Of 12 crystals that contain rubidium, the one whose longitudinal speed of sound equals 2.664 km/s to within 0.100 km/s is to be identified. Calculations are done singly, with PBE using GPAW 26.7.0.

The mean atomic mass of each candidate, known beforehand, is given in the table below.

| candidate | mean atomic mass (u) |
|---|---|
| Rb2Na2PBr (P4mm) | 54.63 |
| CsRb3I2Br2 (I4/mmm) | 100.37 |
| Rb3I2Br (P-3m1) | 98.35 |
| Rb2CdHgF6 (Fm-3m) | 59.79 |
| Rb2WCl6 (Fm-3m) | 63.05 |
| RbPbBr3 (cubic perovskite) | 106.48 |
| RbMnF3 (cubic perovskite) | 39.48 |
| RbCl (CsCl type) | 60.46 |
| RbKSn2O3 (R-3m) | 58.57 |
| CsRb3H2Br2 (I4/mmm) | 68.89 |
| Rb2PtBr6 (Fm-3m) | 93.94 |
| RbNiF3 (cubic perovskite) | 40.23 |

Earlier results for crystals that contain rubidium show that those with a higher mean atomic mass mostly have a lower longitudinal speed of sound. This trend guides the choice of candidates here. The first calculation, for CsRb3I2Br2, yielded 2.257 km/s. The value lies below the target. The next calculation was for Rb2PtBr6, which has a lower mean atomic mass (93.94 u), and the result was 1.919 km/s. Against expectation, Rb2PtBr6 gave a result further from the target. The mean atomic mass does not account for everything, and the search goes on. As the value is too low, the search moved to a lower mean atomic mass, choosing CsRb3H2Br2 (68.89 u). The calculation gave 2.627 km/s. The result matches the target of 2.664 km/s, so this is the crystal that was looked for. The search took three runs.